Which of 15 crystals that contain oxygen has a band gap of 5.368 eV, within 0.100 eV? The band gap is calculated for one candidate at a time with HSEsol in VASP. The crystal structures had been relaxed with HSE06 before these calculations. The candidates and their known mean atomic masses:

```
candidate                  mean atomic mass (u)
KTlO (C2/m)                               86.49
TaNO (P2_1/c)                             70.32
NbAlO4 (P2_12_12)                         30.65
GaSiO3 (P-31m)                            29.16
SiO2 (rutile)                             20.03
AlBiO3 (Cm)                               56.79
BaO (NiAs type)                           76.66
Sr2VAlO6 (Fm-3m)                          34.92
Ba2SO (Pnnm)                              80.68
ZrO2 (P4_2/nmc)                           41.07
GeSnO3 (cubic perovskite)                 47.87
Ga2O3 (Pbcn)                              37.49
SrCaTi2O6 (I-42m)                         31.94
Sr2TaAlO6 (Fm-3m)                         47.92
V2Zn2O7 (C2/m)                            31.33
```

The choice follows a trend from earlier results for crystals that contain oxygen: where the mean atomic mass is higher, the band gap is mostly smaller.

The search starts with AlBiO3, which yields 3.188 eV.

To raise the value, the next choice has a lower mean atomic mass: NbAlO4, with 30.65 u, giving 3.791 eV.

This is too low, so the next candidate has a lower mean atomic mass: SiO2, at 20.03 u. It gives 7.728 eV.

Drawing a straight line through the last two points gives a mean atomic mass of about 26.40 u for the target. GaSiO3, with 29.16 u, is the nearest remaining candidate and gives 5.326 eV.

This crystal is the one that was looked for, so the search ends after four runs.